This search goes through 10 crystals of space group Fm-3m, one at a time, until one shows a transverse speed of sound of 1.991 km/s within 0.070 km/s. Method: PBEsol in the unnamed plane-wave code. Earlier calculations give the mean nearest-neighbour distance of every candidate:

| candidate | mean nearest-neighbour distance (Å) |
|---|---|
| Ba2LiReO6 | 2.1016 |
| AuPt7 | 2.7838 |
| Rb2WCl6 | 2.6101 |
| BaSrMn2O6 | 2.0760 |
| Ca2LiReO6 | 2.0389 |
| CoPt7 | 2.7435 |
| VMo3 | 2.6727 |
| Ba2TiPbO6 | 2.1688 |
| CuPt7 | 2.7446 |
| AgPt7 | 2.7768 |

The choice follows earlier results for crystals of space group Fm-3m: those with a larger mean nearest-neighbour distance mostly have a lower transverse speed of sound. The search begins with BaSrMn2O6, whose transverse speed of sound is 4.267 km/s. The value lies above the target. A larger mean nearest-neighbour distance is called for, and AuPt7, at 2.7838 Å, gives 1.749 km/s. The last two results give a linear estimate of about 2.7158 Å for the mean nearest-neighbour distance. Among the remaining crystals CoPt7 is closest, at 2.7435 Å. It gives 2.102 km/s. That is too high, so the next candidate should have a larger mean nearest-neighbour distance: AgPt7, with 2.7768 Å, which gives 2.017 km/s. That matches the target of 1.991 km/s within the tolerance. Search done after four runs.